Candidates among crystals of space group Cm for a required maximum zone-centre phonon frequency without LO shift

Calculations with PET-OMAD-S+D3(BJ) in UPET were performed for one candidate at a time, in order to identify among 10 crystals of space group Cm one whose maximum zone-centre phonon frequency without LO shift is 349.88 cm⁻¹, within 20.00 cm⁻¹.

Values of the bulk modulus, obtained in earlier calculations, are available for all candidates and are listed below.

```
candidate,bulk modulus (GPa)
Sc2AlGaN4,225
AlGaInSb3,52
AlGaInN3,174
ScGa2In3P6,72
Sc2Al3GaN6,228
YSc3InN5,192
AlGaInP3,80
AlInBN3,214
AlGaInAs3,66
MgZnCd2S4,66
```

In the search, use was made of the tendency, seen in earlier results for crystals of space group Cm, of a higher bulk modulus to go mostly with a higher maximum zone-centre phonon frequency without LO shift.

The search was begun with YSc3InN5, for which 617.06 cm⁻¹ was obtained.

As the value exceeded the target, AlGaInP3, whose bulk modulus is lower at 80 GPa, was calculated next and gave 434.17 cm⁻¹.

Too high a result led to the choice of a crystal with a lower bulk modulus, namely AlGaInSb3 (52 GPa), which yielded 318.68 cm⁻¹.

This result is too low, so a candidate with a higher bulk modulus was taken next: AlGaInAs3, with a bulk modulus of 66 GPa. It gave 355.14 cm⁻¹.

With this, the sought crystal was found after four runs in total.